## Determination of the biaxial strain in the (0001) plane at which CoNiO2 (R-3m) attains a specified maximum zone-centre phonon frequency without LO shift

At which biaxial strain in the (0001) plane does the maximum zone-centre phonon frequency without LO shift of CoNiO2 (R-3m) come to 776.8 cm⁻¹, to within 1.0 cm⁻¹? This is answered here by HSE06 calculations using the unnamed plane-wave code. Runs are limited to the following settings: 0, +1.2, +2.4 and +3.6 %.

A first calculation is made at +1.2 %, with the result 779.5 cm⁻¹.

The value is above the target, and the direction of change is not yet known, so +2.4 % is tried next. It gives 772.2 cm⁻¹.

The search ends without a suitable setting. The neighbouring settings +1.2 % and +2.4 % give results on either side of the target, 776.8 cm⁻¹, and both lie outside the tolerance. The nearest result, 779.5 cm⁻¹, belongs to +1.2 %. Linear interpolation places the target at about +1.6 %.